Task: find the biaxial strain in its plane at which ZrTeSe (single layer) has a film height of 3.40 Å (tolerance 0.01 Å). Calculations are run with MS2 in GPAW 26.7.0. Calculations can be carried out at -2, -1, 0, +1 and +2 % and at no other settings.

A first run at 0 % gives 3.36 Å. Result too low. A second setting, -2 %, is tested to fix the direction. It gives 3.44 Å. A straight line through the last two runs reaches the target at about -1.0 %. The nearest available setting, -1 %, gives 3.40 Å. This falls within the tolerance, so no further settings were tried.

All runs described above are listed below in the order in which they were carried out.

| strain (%) | height (Å) |
|---|---|
| 0 | 3.36 |
| -2 | 3.44 |
| -1 | 3.40 |